## Search for a target bulk modulus among crystals of space group P-43m

Calculations with PET-MAD-S 1.6 in UPET are used to find, among 11 crystals of space group P-43m, one whose bulk modulus equals 67.92 GPa within 5.00 GPa. One candidate is calculated at a time.

The table below lists, for each candidate, the mean nearest-neighbour distance obtained in earlier calculations.

| candidate | mean nearest-neighbour distance (Å) |
|---|---|
| CuAg3I4 | 2.6991 |
| Ti4PdPt3Ge4 | 2.5661 |
| InB3As4 | 2.2036 |
| Zn4SeS3 | 2.3560 |
| Ga4As3P | 2.4129 |
| SiC7 | 1.6317 |
| SiSn3C4 | 2.0237 |
| Cd4TeSe3 | 2.6896 |
| Hf3TaC4 | 2.1168 |
| InB3Sb4 | 2.3947 |
| Cu3AgBr4 | 2.4840 |

In earlier results for crystals of space group P-43m, the bulk modulus was mostly lower when the mean nearest-neighbour distance was larger. This tendency is used to select among the candidates.

For Cu3AgBr4, the first crystal calculated, the bulk modulus is 45.93 GPa. Too low, so the search moves to a smaller mean nearest-neighbour distance. Ga4As3P, with 2.4129 Å, gives 65.66 GPa. The result is close enough to 67.92 GPa, so this is the crystal that was looked for. The search took two runs.